Search over 9 crystals that contain hydrogen for a density of 1.217 g/cm³, within 0.100 g/cm³. One PBE calculation per candidate, run in SIESTA. Candidates with their known mean atomic mass:

```
candidate            mean atomic mass (u)
BaV2Cu3H2O10 (C2/m)                    33
MgZrH6 (R-3m)                          15
BaGaSnH (P3m1)                         82
Zn2PHO5 (P-1)                          27
CaH2 (Pnma)                            14
MnH4BrClO2 (Cm)                        23
LaYH2O4 (Pm)                           37
NaLiSiH6 (F-43m)                        7
LiHO (R3m)                              8
```

In earlier results for crystals that contain hydrogen, mean atomic mass and density mostly rise together: a higher mean atomic mass goes with a higher density. The next candidate is chosen on that basis.

1. First candidate: BaGaSnH, density 5.443 g/cm³.
2. To bring the value down, CaH2 is chosen for its lower mean atomic mass (14 u). Result: 1.956 g/cm³.
3. Too high. NaLiSiH6, whose mean atomic mass is 7 u, is lower in mean atomic mass and gives 1.178 g/cm³.

The result is close enough to 1.217 g/cm³, and the search ends with this crystal.